Calculations with PET-MAD-S 1.6 in UPET locate the biaxial strain in the (010) plane at which the density of Hf2TiN3 (Immm) comes to 10.666 g/cm³, accepting a deviation of 0.060 g/cm³. We compute this quantity only at -3, -1.5, 0, +1.5 and +3 %.

The first run, at 0 %, gives 11.239 g/cm³.

The value so far is too high. Since stretching a crystal usually lowers its density, the next run uses +3 %, which gives 10.694 g/cm³. The result meets the tolerance, and no further runs are needed.